## Which pressure gives CaZn2Sb2 (P-3m1) the volume per atom we want

What pressure puts the volume per atom of CaZn2Sb2 (P-3m1) at 24.803 Å³? Within 0.050 Å³ is good enough. We try settings one by one with r2SCAN in VASP. The choices are 0, 0.5, 1, 1.5 and 2 GPa. Those are the only settings we can run.

Let's begin at 0 GPa. We get 25.552 Å³. The last value was too high. We know pressure lowers the volume per atom. That tells us the side to search. 0.5 GPa is next, and it gives 25.303 Å³.

The straight line through the last two results reaches the target near 1.50 GPa. So next is 1.5 GPa, the closest we have. That gives 24.836 Å³. That is inside the tolerance. We end the search after three runs.

Let's put all the runs in one table, first to last.

\begin{tabular}{lr}
\hline
pressure (GPa) & volume per atom (Å³) \\
\hline
0 & 25.552 \\
0.5 & 25.303 \\
1.5 & 24.836 \\
\hline
\end{tabular}